At what biaxial strain in the (0001) plane does the density of states near the Fermi level of Co4Ni2Rh (R3m) reach 1.31 states/eV per atom, to within 0.01 states/eV per atom? We answer this with PBE calculations in VASP. Since calculations could be done at -1.5, 0, +1.5 and +3 % only, the question must be answered among these values.

The search opens with a run at 0 %, which gives 1.28 states/eV per atom. The result lies below the target, and the direction is not yet known, so we add a run at +3 %. It gives 1.34 states/eV per atom.

A straight line through the last two runs reaches the target at about +1.5 %. The nearest available setting is +1.5 %, which gives 1.30 states/eV per atom. This is within the tolerance, so the search ends here.

The following table summarises each run in turn, from first to last.

| strain (%) | DOS within 0.2 eV of the Fermi level (states/eV per atom) |
|---|---|
| 0 | 1.28 |
| 3 | 1.34 |
| 1.5 | 1.30 |